We look for the biaxial strain in the (001) plane that brings the in-plane stress of ZrS3 (P2_1/m) to -1.46 GPa, with a tolerance of 0.30 GPa. Each run uses rVV10 in the unnamed plane-wave code. For this task, you pick your runs from -2, -1, +1 and +2 % and from nothing else.

The first run, at -2 %, gives -2.98 GPa. The current value is too low. From physics we know that more stretching needs more tensile stress, so +1 % is the sensible next choice. It yields 1.32 GPa. Drawing a straight line through the last two results puts the target near -0.9 %. The run at -1 %, the nearest setting, gives -1.43 GPa. With this result the search is complete.

The table below lists every run described above, in the order in which they were made.

```
strain (%),in-plane stress (GPa)
-2,-2.98
1,1.32
-1,-1.43
```